Goal: a density of 9.04 g/cm³ for Cu4Ag (C2/m), within 0.01 g/cm³, by choosing the biaxial strain in the (100) plane. Method: MACE-MPA-0, run in MACE. Runs are available only at -1, 0, +1 and +2 %.

First run: at -1 %, the result is 9.10 g/cm³.

At this point the value is too high. A known fact helps here: stretching a crystal usually lowers its density. It points the search toward 0 %. The value for 0 % is 9.04 g/cm³. So 0 % is the answer: it gives 9.04 g/cm³. The search used two runs.